We look for the share of C replaced by Si at which Ta3Nb2C5 (Immm) has a volume per atom of 13.19 Å³. A deviation of up to 0.30 Å³ is accepted. Each run is a PET-MAD-S 1.6 calculation with UPET 0.3.1. Only the settings 0, 40, 60 and 100 % are available for runs.

Run 1 is at 0 % and gives 11.18 Å³. The opening run used one end of the settings. Its value is below what we want. Only the settings on one side can help now. With 60 %, the result is 14.46 Å³. A linear estimate from the last two points puts the target near 37 %. We run 40 %, the closest setting. It gives 13.33 Å³. This matches 13.19 Å³ within the tolerance. No further runs are needed.